Here we want to know what biaxial strain in the (0001) plane brings the mean nearest-neighbour distance of Si6GeC (R3) to 2.1115 Å, within a tolerance of 0.0010 Å. Each step is a calculation with PBE using GPAW 26.7.0. For this question, the allowed settings are -3, -2, -1 and 0 %. A run at any other setting is not possible.

To begin, a run at 0 % yields 2.1408 Å. So far the value is too high. Since stretching a crystal usually moves its atoms apart, the next setting should lie on the side this points to, so we try -2 %. It gives 2.1214 Å. From the last two runs, a linear estimate puts the target at roughly -3.0 %. We take -3 %, the nearest available setting, and obtain 2.1116 Å. With 2.1116 Å at -3 %, we have reached the target. The search took three runs.